Goal: a minimum direct gap of 3.8 eV, to within 0.1 eV. The candidates are 13 crystals that contain magnesium. PBEsol+D3 calculations in GPAW are run for one at a time. The structures were relaxed beforehand with r2SCAN, a different method. We already have the mean atomic mass for all candidates:

| candidate | structure | mean atomic mass (u) |
|---|---|---|
| MgCdSiGeO6 | R3 | 33.34 |
| Mg2ZnO3 | P-3m1 | 27.00 |
| Mg3ZnSi2O8 | R-3m | 23.03 |
| MgCdO2 | P3m1 | 42.18 |
| MgCd5Te4Se2 | P3m1 | 104.56 |
| Sr2MgGe2O7 | P-42_1m | 38.07 |
| MgZn3Te2Se2 | P3m1 | 79.20 |
| Mg4Te3Se | P-4m2 | 69.87 |
| Mg5Te3Se2 | C2/m | 66.23 |
| MgBeHgS3 | P3m1 | 55.01 |
| Mg3ZnGe2O8 | R-3m | 29.40 |
| MgZnO2 | P3m1 | 30.42 |
| Sr2MgSn2O7 | P-42_1m | 45.75 |

Among crystals that contain magnesium, a higher mean atomic mass mostly goes with a smaller minimum direct gap. Earlier results show this. We use it to pick the next candidate.

We start with MgBeHgS3. The result is 1.2 eV. Below target, so the search turns to a lower mean atomic mass. Mg3ZnSi2O8 has 23.03 u and gives 3.7 eV. That is close enough to 3.8 eV. The search ends after two runs.